For SiC (zinc blende), find the share of Si replaced by Ge that gives a volume per atom of 12.33 Å³, within 0.09 Å³. Method PBE, program GPAW 26.7.0. Runs are possible only at 0, 25, 50, 75 and 100 %.

Run 1, at 75 %, gives 11.83 Å³. Too low. A second run at 25 % shows which way to go. It gives 10.96 Å³. The step went the wrong way, so next is 100 % on the other side: 12.30 Å³. This lies within tolerance. No further runs are needed.